Finding the biaxial strain in the (111) plane that gives CdS (zinc blende) the wanted density

Goal: the biaxial strain in the (111) plane that brings the density of CdS (zinc blende) to 4.500 g/cm³, within 0.020 g/cm³. Each run is a calculation with PBE in Quantum ESPRESSO 7.5. Runs are possible only at the following settings: -3, -1.5, 0, +1.5 and +3 %.

The run at −1.5 % comes out at 4.670 g/cm³. The value so far is too high. Since stretching a crystal usually lowers its density, the next run moves to +1.5 %, which gives 4.509 g/cm³. This meets the target of 4.500 g/cm³ within the tolerance, which ends the search.